# Finding the pressure that gives K2LuAgCl6 (Fm-3m) a chosen band gap

We want the pressure at which K2LuAgCl6 (Fm-3m) has a band gap of 3.463 eV, within 0.007 eV. To find it, runs are made with PBE in VASP. A run may be requested at 0, 1, 2 and 4 GPa, but not at any other setting.

Starting at 0 GPa, we obtain 3.424 eV. With the first run already at an end of the range and its value too low, there was just one direction left to go. Moving that way to 2 GPa gave 3.506 eV. The last two points, joined by a straight line, reach the target at about 1.0 GPa. The closest available setting, 1 GPa, gives 3.468 eV. That is close enough to the target to count, and the search ends here.